## Setting the formation energy of SrPt2 (cubic Laves) by varying the share of Pt replaced by Pd

The formation energy of SrPt2 (cubic Laves) depends on the share of Pt replaced by Pd. Runs with r2SCAN in GPAW 26.7.0 are used to find where it comes to -0.870 eV/atom, within 0.010 eV/atom. Runs can only be done at 0, 25, 50, 75 and 100 %. Nothing in between is available.

The search begins at 50 %, with a result of -0.809 eV/atom.

The first value lies above the target. Which way to move is not yet known, so a second run follows at 25 %, with -0.873 eV/atom.

This lies within the tolerance, and the search ends.